Which strain along [100] under uniaxial stress gives AgNO2 (Imm2) a density of 4.937 g/cm³, allowing 0.005 g/cm³? The answer comes from calculations with PET-MAD-S 1.6+D3(BJ), run in UPET 0.3.1. Runs can only be done at -1.2, 0, +1.2 and +2.4 %. Nothing in between is available.

At 0 %, the first calculation yields 4.923 g/cm³.

The value so far is too low. Since stretching a crystal usually lowers its density, the next run moves to −1.2 %, which gives 4.947 g/cm³.

Between the neighbouring settings −1.2 % and 0 % the result passes 4.937 g/cm³, yet neither lands within the tolerance. −1.2 % is nearer, at 4.947 g/cm³. By straight-line interpolation, the target would be reached at about −0.7 %.